To determine which of 10 crystals that contain indium has a mean nearest-neighbour distance of 1.94 Å (tolerance 0.04 Å), successive PBE calculations were performed in GPAW 26.7.0, one candidate at a time.

The mean atomic mass of every candidate is known in advance and is given in the following table.

| candidate | mean atomic mass (u) |
|---|---|
| In2Pt (antifluorite) | 141.57 |
| Al2InAs3 (Cmc2_1) | 65.59 |
| Al5InN6 (P3m1) | 27.81 |
| ScInO3 (R3c) | 41.55 |
| In3P2N (P3m1) | 70.07 |
| GaInS2 (I222) | 62.17 |
| LiZr2InNi (Cmmm) | 72.58 |
| CaInAs (P-62m) | 76.61 |
| AlGa2InSb4 (Pmm2) | 96.04 |
| Al3InO6 (R3) | 29.18 |

The selection relied on a trend seen in earlier results for crystals that contain indium, in which a higher mean atomic mass usually accompanies a larger mean nearest-neighbour distance.

For the first candidate, GaInS2, the calculation gave 2.57 Å.

To lower the value, a candidate with a lower mean atomic mass was selected. Al5InN6, with 27.81 u, gave 1.92 Å.

As the value lies within the tolerance, this is the crystal sought, found after two runs.